## Looking for the right electron affinity among films with (10-10) faces

There are 15 films with (10-10) faces to choose from, and the target is an electron affinity of 2.238 eV, within 0.100 eV. Each candidate gets its own HSE06@PBE calculation in GPAW. Structural relaxation was done beforehand, with LDA. For every candidate, the band gap is known from previous calculations:

```
candidate         crystal structure                     film  band gap (eV)
GaP(10-10)                 wurtzite                   13.2 Å           1.98
AlN(10-10)                 wurtzite                   21.4 Å           4.08
B6AsP2N3(10-10)                P31m                   13.0 Å           0.68
AlP(10-10)                 wurtzite                   13.3 Å           2.49
K2BrCl(10-10)                  R-3m                    7.6 Å           3.82
GaAs(10-10)                wurtzite                   10.3 Å           1.67
MgSn2Br6(10-10)               P-31m                   18.2 Å           2.64
Cs2ZrF6(10-10)                P-3m1                   21.4 Å           8.51
SiC(10-10)                   P6_3mc          8.0 Å, H-capped           3.78
AlAs(10-10)                       –  14 Å, As at the surface           2.14
MgCd3O4(10-10)                    –  12 Å, Mg at the surface           1.57
SiGe3(10-10)                 P6_3mc          3.4 Å, H-capped           2.51
GaInO3(10-10)              P6_3/mmc                    8.6 Å           2.86
MgS(10-10)                   P6_3mc                    3.4 Å           4.61
Al2GaInO6(10-10)              P-3m1                    8.2 Å           3.41
```

Earlier results for films with (10-10) faces show that those with a larger band gap mostly have a smaller electron affinity, which helps guide the choice. First up is AlN(10-10), with a result of 2.448 eV. Since the value is above the target, MgS(10-10) follows, its band gap of 4.61 eV being larger. It returns 2.291 eV. This is the crystal the search was looking for, found after two runs.